The question is which of 14 crystals of two elements has a density of 13.0 g/cm³, within 0.4 g/cm³. The density is calculated for one candidate at a time with optB86b-vdW in VASP.

Each candidate comes with a known mean atomic mass, listed here.

| candidate | structure | mean atomic mass (u) |
|---|---|---|
| HfMo2 | cubic Laves | 123.46 |
| MgO | wurtzite | 20.15 |
| MoB2 | P6/mmm | 39.19 |
| MnMo | CsCl type | 75.44 |
| TaC | rock salt | 96.48 |
| InAu2 | P6_3/mmc | 169.59 |
| TiPd7 | Fm-3m | 99.10 |
| LiAg | CsCl type | 57.41 |
| CaIr2 | cubic Laves | 141.51 |
| ScGa3 | Cu3Au type | 63.53 |
| NbTe4 | P4/mcc | 120.66 |
| YSn3 | Cu3Au type | 111.26 |
| InS | I4/mcm | 73.44 |
| Ni2Si | antifluorite | 48.49 |

The choice of candidates is guided by earlier results for crystals of two elements, in which a higher mean atomic mass has mostly gone together with a higher density.

The search begins with TiPd7, for which the density is 11.1 g/cm³. The result is too low, so a crystal whose mean atomic mass is higher comes next. That is NbTe4 (120.66 u), which gives 6.8 g/cm³. For NbTe4 the value went the wrong way despite the rule of thumb, which shows that the mean atomic mass alone does not decide the outcome. Even so, the search goes on. Being too low, this calls for a candidate with a mean atomic mass that is higher. InAu2, at 169.59 u, gives 14.7 g/cm³. Following a linear estimate based on the last two results, a mean atomic mass near 159.06 u should hit the target. Among the candidates left, CaIr2 (141.51 u) is nearest and gives 13.2 g/cm³. That matches the target of 13.0 g/cm³, and the search ends after four runs.